I want the strain along [001] under uniaxial stress at which Al2Ga2PN3 (Cm) has a mean nearest-neighbour distance of 1.9769 Å, to within 0.0005 Å. The runs are r2SCAN calculations in VASP. I can only run the calculations at -2, -1, 0, +1 and +2 %.

Run 1, at 0 %, gives 1.9795 Å.

The value so far is too high. Since stretching a crystal usually moves its atoms apart, I moved to -1 %, which gives 1.9771 Å. Close enough to 1.9769 Å. I stop the search after two runs.